This section describes a search among 9 crystals of space group P-43m for one whose band gap equals 0.794 eV, within 0.050 eV. Each candidate is calculated individually with revPBE+D3(BJ) in CP2K. Earlier calculations provide the volume per atom for every candidate, as summarised in the following table.

| candidate | volume per atom (Å³) |
|---|---|
| GaAl3As4 | 22.29 |
| Cd4Se3S | 27.47 |
| Ga4Sb3P | 26.11 |
| Ga3InAs4 | 23.94 |
| GaIn3P4 | 23.95 |
| Cd4SeS3 | 25.78 |
| Hg4Te3Se | 33.51 |
| GaIn3As4 | 26.78 |
| Al3GaP4 | 19.79 |

For crystals of space group P-43m, previous results indicate that the band gap is mostly smaller where the volume per atom is larger. The next candidate is chosen on this basis.

1. Cd4SeS3 is taken as the first candidate. The calculated band gap is 1.065 eV.
2. This is too high, so a crystal with a larger volume per atom is chosen next: Cd4Se3S, with a volume per atom of 27.47 Å³. It gives 0.803 eV.

The value agrees with the target of 0.794 eV within the tolerance, so this crystal is the one being looked for.